An ionisation energy of 7.640 eV, within 0.080 eV, is the target. The 12 candidates are films that contain magnesium, and each is calculated individually with HSE06@PBE in GPAW. Structural relaxation preceded these calculations and was done with r2SCAN. The band gap of each candidate is known from earlier calculations. The following table lists these values.

```
candidate          crystal structure    film  band gap (eV)
MgCdSe2(11-20)                   R3m   8.6 Å            2.8
MgC2(001)                     I4/mmm   8.4 Å            3.9
MgPbTeSe(11-20)                  R3m   6.4 Å            1.3
Mg2PCl(11-20)                  P-6m2  11.2 Å            2.4
MgZnTe2(11-20)                   R3m   8.8 Å            2.9
MgPb2Te2Se(110)                 I4mm   6.3 Å            1.1
Mg3HgSe2S2(11-20)               P3m1   4.1 Å            3.5
MgCdS2(11-20)                   R-3m  15.2 Å            1.8
MgHg2S3(11-20)                  P3m1   8.2 Å            2.2
MgInBr3(001)                    Pnma  22.7 Å            2.6
MgPbSeS(11-20)                 P-6m2   5.9 Å            1.2
KMgBi(100)                    P4/nmm   9.7 Å            1.0
```

For films that contain magnesium, earlier results link band gap and ionisation energy. Those with a larger band gap mostly have a higher ionisation energy. This relation guides the choice.

The first calculation is for MgInBr3(001). It yields an ionisation energy of 6.148 eV. A result that is too low calls for a larger band gap. The candidate MgC2(001) has 3.9 eV. It yields 7.686 eV. With this result, the target of 7.640 eV is met within the tolerance. The crystal sought has thus been found.